To find the share of N replaced by Si that gives GaAlN2 (P-4m2) a lattice parameter c of 4.47 Å (within 0.01 Å), we ran a series of SevenNet-0 calculations in SevenNet. For this question, the choice is limited to 0, 6.25, 12.5 and 25 %, since those are the only settings at which runs are possible.

The first run, at 25 %, gives 4.66 Å. Starting from an extreme setting, the first result was too high. Settings on that side are exhausted by definition, so we move inward to 12.5 %. The result there is 4.64 Å. Right direction, not far enough. At 0 %, further along, we get 4.47 Å. This falls inside the tolerance, so no further runs are needed. In total the search took three runs.

The table below lists all runs described above, in the order in which they were made.

| share replaced (%) | c (Å) |
|---|---|
| 25 | 4.66 |
| 12.5 | 4.64 |
| 0 | 4.47 |